# Screening films with (001) faces by electron affinity

The task is to find, among 9 films with (001) faces, a crystal with an electron affinity of 3.76 eV, to within 0.10 eV. Each candidate is calculated separately with PBE in CP2K. Before these calculations, each structure had been relaxed with r2SCAN.

For every candidate, the band gap is already known from earlier calculations. Here they are.

| candidate | crystal structure | film | band gap (eV) |
|---|---|---|---|
| YN(001) | rock salt | 22.1 Å | 0.15 |
| GeO2(001) | P4_12_12 | 14.4 Å | 2.18 |
| Li2TiF6(001) | P4_2/mnm | 13.6 Å | 4.58 |
| CsI3(001) | Pnma | 15.7 Å | 1.88 |
| RbCl(001) | rock salt | 6.7 Å | 4.79 |
| MgC2(001) | I4/mmm | 8.4 Å | 2.72 |
| MgTiO3(001) | C2/m | 19.1 Å | 2.83 |
| NaBF4(001) | Cmcm | 10.3 Å | 7.90 |
| MgTi2O5(001) | Cmcm | 15.0 Å | 2.19 |

We can make use of earlier results for films with (001) faces. In those, the band gap and the electron affinity mostly move in opposite directions, so a larger band gap points to a smaller electron affinity. We begin with CsI3(001). Its electron affinity comes out as 3.88 eV. That is too high, so next we pick a crystal with a larger band gap: GeO2(001), at 2.18 eV. It gives 5.84 eV. The result for GeO2(001) moved away from the target, against the rule of thumb. So the band gap is not all that matters. The search goes on. We are above the target, so the next crystal should have a larger band gap. Li2TiF6(001) fits, with 4.58 eV, and gives 3.72 eV. We are now within the tolerance, so this is the crystal the search was meant to find.